The aim is to find the pressure at which NiAs (NiAs type) attains a Young's modulus of 121.34 GPa, to within 0.90 GPa. Calculations with PET-OMAD-S in UPET provide the answer. Only the settings 0, 2, 4 and 8 GPa enter the calculations, so the answer must come from among them.

The first run, at 8 GPa, gives 135.24 GPa.

With the first run at the edge of the range and its value too high, every remaining candidate lies on one side. The search turns to 2 GPa and obtains 120.80 GPa. This meets the target of 121.34 GPa within the tolerance, so no further runs are needed.